Suppose we need the density of SrRuO3 (Imma) to be 6.440 g/cm³, within 0.010 g/cm³. Calculations with MACE-MPA-0 in MACE 0.3.16 tell us which biaxial strain in the (001) plane achieves this. Calculations are available only at the following settings: -3, -2, -1 and 0 %.

The first run, at 0 %, gives 6.262 g/cm³. The value so far is too low. Since stretching a crystal usually lowers its density, the next setting to try is −1 %, which gives 6.329 g/cm³. A linear estimate from the last two points puts the target near −2.7 %, so we run at −3 %, the closest setting, and obtain 6.473 g/cm³. The runs at −3 % and −1 % fall on either side of the target. A run at −2 %, between the two, gives 6.399 g/cm³. Between −3 % and −2 % the result passes through 6.440 g/cm³, but no available setting lies close enough to it. The best we can offer is −3 %, which gives 6.473 g/cm³. If the results change linearly between the two settings, the target would be met at about −2.6 %.